At what thickness of a film with (100) faces does the electron affinity of RbCuTe (P4/nmm) come to 2.12 eV? A result within 0.02 eV is accepted, and each run is made with PBE in Quantum ESPRESSO. The settings at which a calculation may be performed are restricted to 4.7, 7.1, 9.4 and 11.8 Å.

The first run, at 4.7 Å, gives 1.89 eV.

At the first setting, which lies at one end of those available, the value is too low. It follows that the next candidate is 9.4 Å. This run gives 2.23 eV.

The target is bracketed by the runs at 4.7 Å and 9.4 Å. At 7.1 Å, which lies in between, a value of 2.12 eV is obtained.

The result agrees with the target within the tolerance, so the search is stopped after three runs.